Goal: the biaxial strain in the (001) plane at which Fe2Co3Pt3 (P-4m2) has an in-plane stress of 2.21 GPa, within 0.40 GPa. Calculations with PBE in Quantum ESPRESSO. Choice of setting is restricted to -1.6, -0.8, +0.8 and +1.6 %.

Run 1, at −1.6 %, gives −4.91 GPa. More stretching needs more tensile stress. With the value too low, this points to −0.8 %, which gives −2.28 GPa.

The last two points, joined by a straight line, give about +0.57 %. Closest available is +0.8 %, giving 1.98 GPa. That meets the target of 2.21 GPa within tolerance after three runs. Search complete.